# Selection from crystals that contain lanthanum by volume per atom

The aim is to identify, among 13 crystals that contain lanthanum, one with a volume per atom of 10.336 Å³ (within 0.800 Å³), calculating candidates one after another with r2SCAN in the unnamed code. The table that follows gives the mean atomic mass of each candidate, known in advance.

```
candidate     structure  mean atomic mass (u)
La2InSi            Amm2                   105
LaAlSi2           P-3m1                    56
LaYO3             P-6m2                    55
LaCo2B2          I4/mmm                    56
CaLa2SiO6           R-3                    44
LaGeSn            I-4m2                   110
RbLaS2             R-3m                    72
LaYAl2O6          I-42m                    38
LaHfNO2      I2_12_12_1                    73
La2Zn17            R-3m                    73
LaRu2Ge2         I4/mmm                    97
La7Ni3           P6_3mc                   115
La3LuAl4O12       Im-3m                    45
```

For crystals that contain lanthanum, earlier results indicate that the volume per atom is mostly larger where the mean atomic mass is higher. This relation was used to choose candidates.

For LaGeSn, the first candidate, the result is 27.476 Å³. As the value is above the target, La3LuAl4O12 is chosen next for its lower mean atomic mass of 45 u, and it gives 10.588 Å³. This crystal is therefore the one sought, and the search ends here.